Question: at which biaxial strain in the (0001) plane does the mean nearest-neighbour distance of WMoS4 (P-6m2) reach 2.4172 Å, within 0.0010 Å? Calculations with r2SCAN+rVV10 in VASP 6.6.1 answer it. Runs can be made only at 0, +0.75, +1.5 and +2.25 %. Settings in between cannot be run.

The search begins at 0 %, with a result of 2.4041 Å. Because stretching a crystal usually moves its atoms apart and the current value is too low, the next setting to try is +1.5 %. This yields 2.4150 Å. The last step went the right way but not far enough. The next run is at +2.25 %, further on. It gives 2.4208 Å. The target of 2.4172 Å sits between two neighbouring settings, +1.5 % and +2.25 %. Neither result is within the tolerance. The best available choice is +1.5 %, which gives 2.4150 Å. A linear estimate places the target at about +1.78 %.